Setting the in-plane stress of GeBi3SbTe7 (P3m1) through the biaxial strain in the (0001) plane

The task was to find, by calculation with rev-vdW-DF2 in VASP 6.6.1, the biaxial strain in the (0001) plane at which GeBi3SbTe7 (P3m1) has an in-plane stress of −2.27 GPa within 0.20 GPa. Keep in mind that we can run it at -3, -1.5, +1.5 and +3 %, and at no other setting.

The first setting tried was +3 %, and it gave 1.80 GPa. The value so far is too high. Since more stretching needs more tensile stress, the next setting belongs on the side that corrects this, so I tried +1.5 %, which gives 0.94 GPa. A linear estimate from the last two runs gives about −4.1 %. The next run was therefore at −3 %, the nearest available setting, with a result of −2.16 GPa. This result is close enough to −2.27 GPa, so no further runs are needed. The search took three runs in total.